### Tuning the lattice parameter c of NiGe (Pnma) by pressure

We search for the pressure that brings the lattice parameter c of NiGe (Pnma) to 5.7141 Å ± 0.0070 Å, using PBE in SIESTA. Runs are restricted to 0, 3, 6 and 9 GPa, with no intermediate settings possible.

A first calculation at 0 GPa returns 5.8528 Å. The search moves to 6 GPa, because the value is too high and pressure usually shortens the lattice parameters. The result there is 5.7368 Å. The direction is right, so the search continues further, to 9 GPa, and obtains 5.7098 Å. This is within the tolerance, so the search ends after three runs.

The table gives every run in the order of execution.

\begin{tabular}{lr}
\hline
pressure (GPa) & c (Å) \\
\hline
0 & 5.8528 \\
6 & 5.7368 \\
9 & 5.7098 \\
\hline
\end{tabular}